For TiTa6 (R-3), the biaxial strain in the (0001) plane giving a volume per atom of 17.800 Å³ (within 0.030 Å³) is determined by a series of PBEsol runs in VASP. Calculations are available for 0, +0.75, +1.5 and +2.25 % only.

A first run at 0 % gives 17.481 Å³. So far the value is too low. +0.75 % is tried next, since stretching a crystal usually gives it more volume. It gives 17.595 Å³.

Linear estimation from the last two results gives about +2.10 %. At +2.25 %, the nearest setting available, 17.855 Å³ is obtained. As the target falls between the values obtained at +0.75 % and +2.25 %, +1.5 % is chosen next, lying between them. The result is 17.719 Å³. The search ends without a match. Between the adjacent settings +1.5 % and +2.25 % the target of 17.800 Å³ is crossed, but both results are outside the tolerance. The nearest is +2.25 % with 17.855 Å³, and interpolation suggests about +1.95 %.